### LuAl2BiO6 (R3): steering its minimum direct gap with the biaxial strain in the (0001) plane

For LuAl2BiO6 (R3), the goal is a minimum direct gap of 4.145 eV, with a tolerance of 0.020 eV. The setting to vary is the biaxial strain in the (0001) plane, and each run is an mBJ calculation in VASP 6.6.1. The atomic positions and cell shapes were taken from PBE relaxations done beforehand. The available runs cover -2.4, -1.2, 0, +1.2 and +2.4 % and nothing in between.

At 0 %, the first calculation yields 4.037 eV.

To see which way the value moves after a first result that is too low, we add a run at +1.2 % and obtain 3.922 eV.

The last two results, joined by a straight line, suggest about -1.1 %. At -1.2 %, the nearest setting on offer, the value is 4.153 eV.

This lies close enough to the target to end the search.

The following table collects each run described so far, from first to last.

| strain (%) | minimum direct gap (eV) |
|---|---|
| 0 | 4.037 |
| 1.2 | 3.922 |
| -1.2 | 4.153 |